To find the biaxial strain in the (001) plane that brings the minimum direct gap of AlGa2BN4 (P-42m) to 2.76 eV (within 0.01 eV), I ran a series of rev-vdW-DF2 calculations in VASP. For this I'm restricted to runs at 0, +0.75, +1.5 and +2.25 %.

First I tried 0 %. That gives 2.86 eV. With the first run placed at one end of the range of settings and its result too high, all remaining candidates lie on a single side. Among them, +1.5 % comes next, and it gives 2.80 eV. From a linear estimate on the last two runs, the target should be at about +2.50 %. I went with +2.25 %, the nearest option, and it gives 2.76 eV. Since this is within the tolerance, I ended the search here.